### Which of the crystals of space group P-3m1 has the wanted bulk modulus

Among 11 crystals of space group P-3m1, we want one with a bulk modulus of 318.73 GPa, give or take 8.00 GPa. The calculations use MACE-MPA-0 in MACE 0.3.16 and treat one candidate per run. We start from the volume per atom of the candidates, taken from earlier calculations and collected in the table below.

<table>
<tr><th>candidate</th><th>volume per atom (Å³)</th></tr>
<tr><td>Ta3Nb3As4C2</td><td>15.506</td></tr>
<tr><td>Sc5InN6</td><td>11.760</td></tr>
<tr><td>Nb3CN2</td><td>11.142</td></tr>
<tr><td>WMoB4</td><td>9.304</td></tr>
<tr><td>CrMo3C2N2</td><td>9.662</td></tr>
<tr><td>Ba2NaLiPd2H6</td><td>15.507</td></tr>
<tr><td>Al3NiCu2</td><td>12.659</td></tr>
<tr><td>Zr2HfCN2</td><td>12.291</td></tr>
<tr><td>Zr2VN3</td><td>11.124</td></tr>
<tr><td>Ti2CrN3</td><td>9.100</td></tr>
<tr><td>TiNbN2</td><td>10.395</td></tr>
</table>

For crystals of space group P-3m1, earlier results suggest that the bulk modulus is mostly lower when the volume per atom is larger. The choice of candidates follows this trend.

The search begins with Ba2NaLiPd2H6, whose bulk modulus is 40.68 GPa.

That is too low, so the next candidate has a smaller volume per atom: WMoB4, with 9.304 Å³. It gives 331.06 GPa.

Drawing a straight line through the last two results, we expect the target near a volume per atom of 9.567 Å³. The closest remaining candidate is CrMo3C2N2 at 9.662 Å³, which gives 386.31 GPa.

The result for CrMo3C2N2 moved away from the target, against the rule of thumb, so the volume per atom is not all that counts. The search goes on. Since the value is too high, we pick Nb3CN2, whose volume per atom is larger at 11.142 Å³. The calculation gives 321.07 GPa.

Since this matches 318.73 GPa within the tolerance, the search ends with this crystal.